We searched for the pressure that brought the lattice parameter c of GaIn3Se3S (P3m1) to 15.3726 Å, within 0.0600 Å, using r2SCAN+rVV10 calculations performed with VASP. The grid of settings comprised 0, 2, 4 and 8 GPa only.

A first calculation was made at 0 GPa and gave 16.5414 Å. The value obtained so far was too high. Since pressure usually shortens the lattice parameters, the next run used 4 GPa, which gave 15.7158 Å.

The target had not yet been reached, although the last step went the right way, so the next run was made at 8 GPa, with the result 15.3555 Å. The result met the target of 15.3726 Å within the tolerance, so no further runs were made.